Locating the pressure that yields the required bulk modulus in BaClF (P4/nmm)

This entry records a search for the pressure that brings the bulk modulus of BaClF (P4/nmm) to 74 GPa, with a tolerance of 1 GPa. Each run uses PET-OMAD-S in UPET 0.3.1. The settings open to calculation are limited to 0, 1.5, 3 and 6 GPa.

Starting at 3 GPa, the result is 60 GPa. The result falls short of the target, and a second point is needed to see which way to go. At 0 GPa the value is 45 GPa. The last two runs, joined by a straight line, reach the target at approximately 5.8 GPa. The next run is therefore at 6 GPa, which gives 74 GPa. That is close enough to the target of 74 GPa, and the search stops after three runs.